Picking out one of the crystals of three elements by its Young's modulus

Among 12 crystals of three elements, we look for one with a Young's modulus of 45 GPa, within 7 GPa. We calculate candidates one by one with SevenNet-l3i5+D3(BJ) in SevenNet 0.13.0. Previous calculations supply the volume per atom for all candidates, which the table shows.

```
candidate,structure,volume per atom (Å³)
ZrHfO4,Cmmm,12.86
Y3SbO6,R3,14.82
In6Te5S,Cm,30.01
ZnCdSe2,P3m1,25.69
Ga3SbO6,R3,11.03
Sb2TeSe4,C2/m,31.49
Ga3In4As7,R3m,26.14
KNa3Se2,P-4m2,28.12
SrMg3O4,Pm-3m,11.89
MgZnSe2,P3m1,24.39
Y3AlO6,R3,12.73
Hf2SnS6,C2/m,21.88
```

Among crystals of three elements, a larger volume per atom mostly goes with a lower Young's modulus, according to earlier results. This guides our next pick.

The first candidate is Hf2SnS6. It gives 64 GPa.

Too high. A larger volume per atom should help, so we try MgZnSe2 (24.39 Å³) and get 41 GPa.

That value matches the target, 45 GPa, and the search ends after two runs.